One of 11 crystals that contain chromium is to be identified whose net spin moment per atom comes to 2.004 μB, within 0.070 μB. The candidates are calculated in turn with PW91 in SIESTA. For each candidate, the table below gives the mean nearest-neighbour distance obtained in previous calculations.

| candidate | mean nearest-neighbour distance (Å) |
|---|---|
| LiCr4AsO8 (I-4m2) | 2.0020 |
| Cr3S4 (C2/m) | 2.4089 |
| ZnCrFeNi (P4mm) | 2.5194 |
| CrN (rock salt) | 2.0850 |
| CrTlS2 (R3m) | 2.5952 |
| LiCr4BiO8 (I-4m2) | 2.0353 |
| NaCrSe2 (R-3m) | 2.6896 |
| LiCr4SbO8 (I-4m2) | 2.0239 |
| TiCrCN (Cm) | 2.0878 |
| Cr2TeSe (P-3m1) | 2.7770 |
| CrInAsO6 (P312) | 1.9640 |

Among crystals that contain chromium, a larger mean nearest-neighbour distance has mostly gone with a larger net spin moment per atom in earlier results, and the choice is made accordingly.

The first candidate is LiCr4BiO8, whose net spin moment per atom comes out as 0.000 μB. The value lies below the target. Choosing a larger mean nearest-neighbour distance, the next candidate is Cr2TeSe at 2.7770 Å, giving 1.995 μB. The crystal sought has thereby been found, after two runs in total.